Screening crystals of space group Pmm2 for a target Fermi velocity

The question is which of 8 crystals of space group Pmm2 has a Fermi velocity of 2.680 ×10⁵ m/s, within 0.060 ×10⁵ m/s. The Fermi velocity is calculated with LDA in FLEUR, one candidate at a time. Before these calculations, the structures had been relaxed with a different method, r2SCAN. The table below gives the known mean atomic mass of each candidate.

```
candidate  mean atomic mass (u)
CuPtW2                      157
TaPtIrW                     188
VMoN2                        44
TiNbN2                       42
CuRu3                        92
NiRuWMo                     110
TiVN2                        32
RhRu3                       102
```

Looking at earlier results for crystals of space group Pmm2, the ones with a higher mean atomic mass mostly show a higher Fermi velocity, so the mean atomic mass serves as a guide in the choice.

For NiRuWMo, the first one tried, the Fermi velocity is 3.450 ×10⁵ m/s.

We are above the target, so I chose TiNbN2, which has a lower mean atomic mass (42 u). The calculation gives 2.798 ×10⁵ m/s.

That is too high, so the next candidate should have a lower mean atomic mass: TiVN2, with 32 u. It gives 2.135 ×10⁵ m/s.

Result after three runs: no crystal found. What we computed and the rule behind the search both point to a mean atomic mass between 32 u and 42 u for the crystal we are after. Every untried candidate falls outside that range. The closest was TiNbN2, at 2.798 ×10⁵ m/s.